Finding the pressure that gives LiI (rock salt) the wanted band gap

Goal: find the pressure that brings the band gap of LiI (rock salt) to 3.88 eV within 0.01 eV, using WC+SOC calculations in Elk. The crystal structures were relaxed beforehand with r2SCAN. For this check, calculations are possible at 0, 0.5, 1 and 2 GPa only, and I cannot add intermediate settings.

The first run, at 0 GPa, gives 3.79 eV. I began at one end of the available settings. The value was too low, so the only settings left to try were on one side, and I continued with 1 GPa. It gave 3.95 eV. From the last two runs, a linear estimate points to about 0.56 GPa, so I chose 0.5 GPa as the nearest available setting. It gives 3.88 eV. This is close enough to the target of 3.88 eV, and the search ends after three runs.